Finding a crystal with a given effective hole mass among crystals that contain tin

Which of 16 crystals that contain tin has an effective hole mass of 0.45 mₑ, within 0.07 mₑ? The effective hole mass is calculated for one candidate at a time with r2SCAN+rVV10 in VASP.

From earlier calculations, the band gap of every candidate is already known:

```
candidate          band gap (eV)
ZnSnSe2 (P-6m2)            0.513
MgGe3Sn2O6 (Pmm2)          0.926
ZrSnSe3S (P3m1)            0.862
SrSnO3 (P6_3mc)            3.010
Sn8Se5S3 (P1)              0.857
GeSnTeS (R3m)              0.458
SnI2 (Pnma)                2.107
BaSn3O4 (Cm)               0.991
PbSnS2 (P3m1)              0.874
PtSn3SeS7 (P3m1)           0.919
Sn3SeS5 (P3m1)             1.128
MgCdSn2O4 (P4mm)           1.323
Li2MnSnS4 (Pc)             1.796
GeSn3Se4 (Cmc2_1)          0.964
Sn3Bi6Te11Se (Cm)          0.700
GeSnPb2F8 (P4mm)           3.847
```

To decide which candidate to try, we use what is known about crystals that contain tin. Earlier results show that those with a larger band gap mostly have a larger effective hole mass. First, SnI2 is calculated. The result is an effective hole mass of 1.16 mₑ. The result is above the target. The next choice is a crystal with a smaller band gap: Sn3SeS5, at 1.128 eV. It gives 0.56 mₑ. Linear estimate: a band gap of about 0.949 eV. Nearest candidate left: GeSn3Se4, with 0.964 eV. Result: 0.43 mₑ. No further crystals need to be checked, because this result is within the tolerance. This crystal is the one that was looked for.